We search for the thickness of a hydrogen-capped film with (100) faces that brings the band gap of SiGe2Sn (Pmn2_1) to 1.030 eV ± 0.050 eV. All runs use PBEsol in VASP 6.6.1. Calculations can be done at 4.1, 6.2, 8.2 and 10.3 Å only.

The search begins at 10.3 Å, which gives 0.861 eV.

The starting setting was at the edge of the range, and its value is too low. So the search can only move one way. Next is 8.2 Å, with a result of 1.062 eV. That is close enough to 1.030 eV. No further runs are needed.